Using Quantum ESPRESSO 7.5 with PBE, I went through 8 crystals that contain beryllium one at a time to find one with an elastic constant C33 of 131.6 GPa, within 3.0 GPa. The table lists the mean nearest-neighbour distance of each candidate, known from previous calculations.

\begin{tabular}{lr}
\hline
candidate & mean nearest-neighbour distance (Å) \\
\hline
BeS (wurtzite) & 2.110 \\
LiBeAs (P4/nmm) & 2.443 \\
ZnBeS2 (P3m1) & 2.175 \\
LiBeP (P4/nmm) & 2.343 \\
BeCdSi2P4 (I-4) & 2.275 \\
BeCdSeS (P3m1) & 2.310 \\
BePdF6 (R-3) & 1.793 \\
ZnBeTeSe (P3m1) & 2.358 \\
\hline
\end{tabular}

Among crystals that contain beryllium, a larger mean nearest-neighbour distance has mostly gone with a lower elastic constant C33 in earlier results, so the search uses that as a guide.

Starting with LiBeP, the calculated elastic constant C33 is 114.3 GPa.

That's too low, so next is a crystal with a smaller mean nearest-neighbour distance: BeCdSi2P4, at 2.275 Å. It gives 132.8 GPa.

That matches the target of 131.6 GPa, and the search is done after two runs.